# Exercise: matching a formation energy within a set of crystals that contain potassium

The task is to find, among 10 crystals that contain potassium, a crystal whose formation energy is -2.4846 eV/atom within 0.0800 eV/atom. Each candidate is computed in turn with PBEsol in SIESTA 5.4.2.

Before starting, we collect the volume per atom of each candidate from earlier calculations in a table.

<table>
<tr><th>candidate</th><th>volume per atom (Å³)</th></tr>
<tr><td>K2PdF6 (Fm-3m)</td><td>15.268</td></tr>
<tr><td>KLaAsCl (R3m)</td><td>31.137</td></tr>
<tr><td>K5Ca2P3 (I4/mmm)</td><td>30.477</td></tr>
<tr><td>K2ZrMoO6 (P4/mmm)</td><td>13.176</td></tr>
<tr><td>KLaRu2O6 (Amm2)</td><td>12.097</td></tr>
<tr><td>KLiTe (P4/nmm)</td><td>29.117</td></tr>
<tr><td>K2TaAgS4 (Fddd)</td><td>26.792</td></tr>
<tr><td>KInSn (half-Heusler)</td><td>32.661</td></tr>
<tr><td>K4ZnAsP (R3m)</td><td>34.496</td></tr>
<tr><td>KNaNb2O6 (P4/mmm)</td><td>12.522</td></tr>
</table>

For crystals that contain potassium, a larger volume per atom mostly goes with a higher formation energy, as earlier results show. We use this to choose.

To start, we take KLiTe, which gives -1.1328 eV/atom.

To bring the result down, the search picks a crystal with a smaller volume per atom: K2PdF6 (15.268 Å³). It gives -2.2525 eV/atom.

The last two results, joined by a straight line, point to a volume per atom of about 12.397 Å³. Nearest among those left is KNaNb2O6 (12.522 Å³), which yields -2.6721 eV/atom.

From a linear estimate, the target corresponds to a volume per atom near 13.749 Å³. The closest remaining crystal is K2ZrMoO6, at 13.176 Å³, and its result is -2.5258 eV/atom.

That result matches the target of -2.4846 eV/atom, and the search stops after four runs.